## Which of the films that contain aluminium meets a target ionisation energy

The aim is to find, among 13 films that contain aluminium, one with an ionisation energy of 5.75 eV, give or take 0.05 eV. Candidates are calculated one by one with HSE06@PBE in GPAW. The structures used here had been relaxed beforehand with a different method, PBEsol.

Earlier calculations already give the band gap of each candidate:

| candidate | crystal structure | film | band gap (eV) |
|---|---|---|---|
| AlGa2As3(11-20) | – | 8 Å, As at the surface | 1.680 |
| AlIn3P4(11-20) | P3m1 | 4.1 Å | 2.753 |
| AlN(110) | zinc blende | 13.9 Å | 4.004 |
| LiAlO2(11-20) | R-3m | 5.6 Å | 5.136 |
| AlAgS2(11-20) | P3m1 | 15.7 Å | 2.602 |
| InAlN2(100) | Pmn2_1 | 8.2 Å | 2.274 |
| AlAs(11-20) | wurtzite | 8.0 Å | 2.349 |
| GaAlSb2(11-20) | P3m1 | 4.3 Å | 1.961 |
| AlGaSbP(11-20) | – | 8 Å, Sb at the surface | 0.664 |
| Ga3AlN4(010) | Cm | 7.9 Å | 3.222 |
| AlGaAsP(11-20) | – | 8 Å, P at the surface | 1.805 |
| AlGaInN3(11-20) | P3m1 | 6.5 Å | 2.175 |
| GaAlAs2(11-20) | R3m | 16.0 Å | 1.542 |

In earlier results for films that contain aluminium, a higher ionisation energy mostly came with a larger band gap, so the band gap serves as a guide.

1. The first candidate is InAlN2(100), with an ionisation energy of 6.25 eV.
2. That is too high, so a crystal with a smaller band gap is next: GaAlAs2(11-20), whose band gap is 1.542 eV. It gives 5.49 eV.
3. A straight line through the last two results puts the target at a band gap of about 1.792 eV. Of the crystals left, AlGaAsP(11-20) comes nearest, at 1.805 eV, and gives 5.76 eV.

This is the crystal we were looking for, found after three runs.